**Which of the crystals of space group Pc has the desired band gap**

This section searches 9 crystals of space group Pc for one with a band gap of 1.82 eV, to within 0.10 eV. Candidates are calculated one at a time with PBEsol in VASP 6.6.1.

The mean nearest-neighbour distance of each candidate, known from earlier calculations, is listed in the table below.

| candidate | mean nearest-neighbour distance (Å) |
|---|---|
| HgSe2C2 | 1.7212 |
| ZrSnO4 | 2.0360 |
| ZnSiSbAs | 2.4421 |
| HfTiS4 | 2.4182 |
| AlGaIn2As2N2 | 2.1136 |
| KH2BrCl2O | 1.7663 |
| HfWN2O2 | 1.9798 |
| Li2Ga2SO3 | 1.9422 |
| Nb4Bi2SbAs | 2.6967 |

For crystals of space group Pc, it is known from earlier results that the mean nearest-neighbour distance and the band gap mostly move in opposite directions: those with a larger mean nearest-neighbour distance tend to have a smaller band gap. This served as a guide in choosing. Starting with Nb4Bi2SbAs, the calculated band gap is 0.00 eV. With the result too low, AlGaIn2As2N2 is chosen next for its smaller mean nearest-neighbour distance of 2.1136 Å. It gives 0.00 eV. This is too low, so a crystal with a smaller mean nearest-neighbour distance is tried next: HgSe2C2, whose mean nearest-neighbour distance is 1.7212 Å. It gives 1.80 eV. This crystal is therefore the one that was sought, found after three runs.